This experiment searches 14 crystals that contain magnesium for a volume per atom of 13.662 Å³, allowing 0.800 Å³ either way. Each candidate is calculated separately with r2SCAN, using VASP. The following table lists the candidates with their mean atomic mass, which is known beforehand.

| candidate | mean atomic mass (u) |
|---|---|
| MgCd4HgSe6 (Cm) | 96 |
| Ca2Mg4Se3S3 (P2/m) | 43 |
| MgZn3Se3S (Pm) | 61 |
| Mg2TeSe (Pmn2_1) | 64 |
| MgCd4HgSe4S2 (Cm) | 88 |
| Mg3ZnO4 (R-3m) | 25 |
| MgCd2 (cubic Laves) | 83 |
| Mg5CdO6 (P-6m2) | 27 |
| YMg2AsC (P4mm) | 45 |
| MgSe2 (R-3m) | 61 |
| MgCd5S6 (Cm) | 65 |
| MgCu2Te2 (P-4m2) | 81 |
| MgAl2O4 (I4/mmm) | 20 |
| Mg2ZrHfO6 (P4/mmm) | 41 |

A guide for the search comes from earlier results for crystals that contain magnesium. Within this group, a higher mean atomic mass mostly goes with a larger volume per atom. Candidate 1 is MgSe2, giving 24.706 Å³. Because the last result exceeds the target, MgAl2O4 is taken next for its lower mean atomic mass of 20 u. Its result is 9.788 Å³. A straight line through the last two results puts the target at a mean atomic mass of about 31 u. Of the remaining candidates, Mg5CdO6 comes nearest (27 u), and it gives 11.934 Å³. The value is too low, so the search turns to a higher mean atomic mass: Mg2ZrHfO6, at 41 u, gives 13.393 Å³. Mg2ZrHfO6 meets the target of 13.662 Å³ with 13.393 Å³, after four runs.